The density of states near the Fermi level of crystals that contain cobalt and a search for a target value

We have 8 crystals that contain cobalt to choose from. We want one with a density of states near the Fermi level of 0.9 states/eV per atom, give or take 0.1 states/eV per atom. Each candidate is calculated in turn with LDA in SIESTA. We did not relax the structures with the same method. That step was done with PBEsol.

Here is the mean atomic mass of each candidate. These values are already known.

\begin{tabular}{lr}
\hline
candidate & mean atomic mass (u) \\
\hline
Co2NiPt (P4/mmm) & 92.91 \\
Fe2CoNi5 (Pmmm) & 58.01 \\
Al4CoNi3 (P4/mmm) & 42.87 \\
Fe3CoNiPd (Amm2) & 65.26 \\
Ti4Co4NiRu (P4/mmm) & 58.70 \\
Sc6CoTe2 (P-62m) & 64.87 \\
CoNiPtRu3 (P4mm) & 102.65 \\
FeCoB2 (Pmn2\_1) & 34.10 \\
\hline
\end{tabular}

Earlier results for crystals that contain cobalt show that those with a higher mean atomic mass mostly have a higher density of states near the Fermi level. We use this to guide the choice.

First up is Sc6CoTe2, with a density of states near the Fermi level of 1.3 states/eV per atom. The result is too high. We move to a lower mean atomic mass and take Al4CoNi3 (42.87 u). It gives 0.5 states/eV per atom. Draw a straight line through the last two results. It reaches the target near a mean atomic mass of 53.87 u. The closest remaining candidate is Fe2CoNi5 (58.01 u), and it gives 0.7 states/eV per atom. Too low. The next candidate should have a higher mean atomic mass. We choose Ti4Co4NiRu, whose mean atomic mass is 58.70 u, and get 0.9 states/eV per atom. That is close enough to 0.9 states/eV per atom. This crystal is the one we wanted.